At which biaxial strain in the (001) plane does the band gap of GeSnSe4 (I-4) reach 1.17 eV, within 0.01 eV? I answered this with PBEsol calculations in VASP. I have -0.8, 0, +0.8 and +1.6 % to choose from when setting up runs, and nothing in between.

Starting at 0 %, I get 1.14 eV.

Since the result is too low and I could not yet tell which way to move, I tried +0.8 %: 1.17 eV. That is within the tolerance, so the search ends here.